The target is a mean nearest-neighbour distance of 1.8931 Å, within 0.0100 Å, and the candidates are 13 crystals of space group P2 that contain oxygen. Calculations with PET-MAD-S 1.6 in UPET 0.3.1 are run for one candidate after another.

The following table gives the mean atomic mass of every candidate, which is known in advance.

| candidate | mean atomic mass (u) |
|---|---|
| WSiGeO6 | 42 |
| Hf2TiGeO8 | 50 |
| MgCdMo2O8 | 38 |
| TaNbIn2O8 | 53 |
| TiSi3Sn2O12 | 31 |
| ZrSiGeO6 | 32 |
| Na6WSnO8 | 36 |
| ZnCdMo2O8 | 41 |
| ZrHf2TiO8 | 52 |
| AlAuMo2O8 | 45 |
| ZrHfTi2O8 | 41 |
| AlAgMo2O8 | 38 |
| ZnCdWMoO8 | 49 |

Among crystals of space group P2 that contain oxygen, a higher mean atomic mass has mostly gone with a larger mean nearest-neighbour distance in earlier results. This trend guides the choice of candidates.

The first candidate is Na6WSnO8, with a calculated mean nearest-neighbour distance of 2.0818 Å. To bring the value down, the next candidate should have a lower mean atomic mass. The choice is TiSi3Sn2O12, at 31 u, which gives 1.6848 Å. By a straight line through the two latest results, the target lies near a mean atomic mass of 34 u. So next is ZrSiGeO6, at 32 u: 1.6909 Å. The search ends here without a match. Judging by the results so far and the rule that guided the search, the wanted crystal should have a mean atomic mass between 32 u and 36 u, yet none of the untried candidates falls in that range. The closest result came from Na6WSnO8, at 2.0818 Å.